Among 13 crystals that contain lanthanum, we look for one with a minimum direct gap of 0.52 eV ± 0.10 eV. Candidates are calculated one by one with PBE in the unnamed code.

The mean atomic mass of each candidate is already known:

```
candidate,structure,mean atomic mass (u)
La2YAl3O9,P-3m1,39.4
LaNbO4,I4_1/a,49.3
La2YSc3O9,P4/mmm,43.0
La4Se3N2,Pnnm,91.2
KLa2TaO6,P4mm,59.4
La2ScAlO6,P-6m2,44.6
La2BeSb2S,P-6m2,93.7
La4MgS6O,P6_3mc,65.7
LaScAlBiO6,R3,51.6
La4ZnPdO8,C2/m,61.1
LaTi2CuO6,P4/mmm,39.4
La4Ti3O12,R-3,46.9
LaAl2GaO6,R3,35.9
```

Since earlier results for crystals that contain lanthanum mostly pair a higher mean atomic mass with a smaller minimum direct gap, the search is guided by the mean atomic mass. For La4Ti3O12, the first candidate, the minimum direct gap is 3.02 eV. Too high, so next a crystal with a higher mean atomic mass: La4Se3N2, at 91.2 u. It gives 1.46 eV. The result is above the target. A higher mean atomic mass is needed, so La2BeSb2S (93.7 u) comes next and gives 0.47 eV. This is the crystal sought, and the search stops here after three runs.